Biaxial strain in the (0001) plane and the density of BN (P6_3/mmc)

We search for the biaxial strain in the (0001) plane that brings the density of BN (P6_3/mmc) to 2.29 g/cm³ within 0.01 g/cm³, using rVV10 in the unnamed code. We can run calculations only at -1, -0.5, 0, +0.5 and +1 %.

The first run, at 0 %, gives 2.25 g/cm³.

The current result is too low, and stretching a crystal usually lowers its density. The search therefore tries -0.5 % next and obtains 2.27 g/cm³.

A straight line through the last two runs reaches the target at about -1.00 %. The nearest available setting is -1 %, which gives 2.30 g/cm³.

The result lies within the tolerance, which ends the search after three runs.

The table below gives the full sequence of runs, in the order in which we made them.

| strain (%) | density (g/cm³) |
|---|---|
| 0 | 2.25 |
| -0.5 | 2.27 |
| -1 | 2.30 |